The aim is to identify the share of Zr replaced by Si for which the lattice parameter a of La4Zr3O12 (R-3) equals 5.312 Å to within 0.030 Å. This is addressed by calculations with MACE at the MACE-MPA-0 level. The settings accessible to the calculations are restricted to 0, 33.3, 66.7 and 100 %.

Starting at 0 %, the calculation yields 5.881 Å.

A value that was too high was obtained at the extreme setting used first, so that only one side of the range was left to be searched. The calculation with 66.7 % gave 5.463 Å.

The straight line through the two latest values crosses the target at roughly 91 %. Accordingly, 100 % is chosen as the nearest available setting, and 5.306 Å is obtained.

This result meets the target within the tolerance. The search was accordingly concluded, three runs having been made in all.